### A target Young's modulus among crystals of four elements

The question is which of 13 crystals of four elements reaches a Young's modulus of 268.2 GPa, with a tolerance of 8.0 GPa. MACE-MPA-0 calculations in MACE 0.3.16 test one candidate at a time. Earlier calculations supply the volume per atom for all candidates, which are listed here.

| candidate | structure | volume per atom (Å³) |
|---|---|---|
| InCu2Au2Sb | I4mm | 18.9 |
| RbLaRu2O6 | P4/mmm | 12.9 |
| LuGaIn2O6 | P-6m2 | 13.2 |
| Nb2VCN2 | Immm | 10.4 |
| SrNbAl2O6 | P-3m1 | 12.1 |
| Al3Ga2InAs6 | P31m | 24.5 |
| Si6Ge2SnC3 | Cm | 16.4 |
| NbInPb2O6 | Amm2 | 15.2 |
| ZrTiMoN3 | Pm | 10.8 |
| Li2ScTaRh4 | R-3m | 14.6 |
| ScTaGa2Pd2 | Pmc2_1 | 16.7 |
| Zn4TeSeS2 | Pmm2 | 23.3 |
| Al6GaBAs8 | P3m1 | 22.5 |

The choice rests on earlier results for crystals of four elements, in which a larger volume per atom mostly comes with a lower Young's modulus.

The first calculation, for Nb2VCN2, gives 299.3 GPa. Too high, so the search moves to a larger volume per atom. SrNbAl2O6, at 12.1 Å³, gives 141.9 GPa. Linear estimate from the last two results: a volume per atom of about 10.7 Å³. The closest remaining candidate is ZrTiMoN3, at 10.8 Å³, giving 267.8 GPa. Its result matches the target of 268.2 GPa within the tolerance, and the search stops after three runs.